Using LDA in Quantum ESPRESSO, we calculate the Fermi velocity of 10 crystals that contain arsenic one at a time until one reaches 5.274 ×10⁵ m/s, within 0.200 ×10⁵ m/s. The geometries were taken from an earlier relaxation with PBE. The following table gives the mean atomic mass, already available for all candidates.

```
candidate,structure,mean atomic mass (u)
In2SbAs,R-3m,107
CoAuAs2,P-3m1,101
NbAs,rock salt,84
TiAs,NiAs type,61
AlFeAsN,P3m1,43
CrFeAs2,P-3m1,64
TiAs,zinc blende,61
TiAs,rock salt,61
InBSbAs,R3m,81
WAs,wurtzite,129
```

The choice of candidates is guided by earlier results for crystals that contain arsenic, in which a higher mean atomic mass usually came with a higher Fermi velocity.

The search starts with TiAs (NiAs type), whose Fermi velocity is found to be 2.870 ×10⁵ m/s. Since the value is too low, we move to a crystal with a higher mean atomic mass, namely NbAs at 84 u. Its result is 5.219 ×10⁵ m/s. Since this result falls within the tolerance, this is the crystal that was sought, found after two runs.